**Minimum direct gap of SnS2 (CdI2 type) and the pressure required for a given value**

Calculations with PBE+D3 in CP2K are carried out at several values of the pressure until the minimum direct gap of SnS2 (CdI2 type) lies within 0.01 eV of 1.23 eV. The settings open to calculation are restricted to 0, 0.5, 1 and 1.5 GPa.

At 0 GPa, the starting point, the result is 1.29 eV.

At the extreme setting used first, the value was too high. This leaves only the settings on one side to be tried. The run at 0.5 GPa gives 1.23 eV.

This falls within the tolerance of the target, so the search ends.